The question is simple: for which strain along [0001] under uniaxial stress does the maximum zone-centre phonon frequency without LO shift of NbB2 (P6/mmm) come to 753 cm⁻¹, within a margin of 1 cm⁻¹? Calculations with MACE-MPA-0 in MACE supply the answer. Any answer has to come from a short list, since runs are available at -1, -0.5, 0, +0.5 and +1 % and nowhere in between.

The opening run is made at −1 % and returns 748 cm⁻¹.
The search began at an extreme setting, and the result came out too low. That leaves settings on one side only. Trying −0.5 % next gives 753 cm⁻¹.
The result is within the tolerance, so the search finishes after two runs.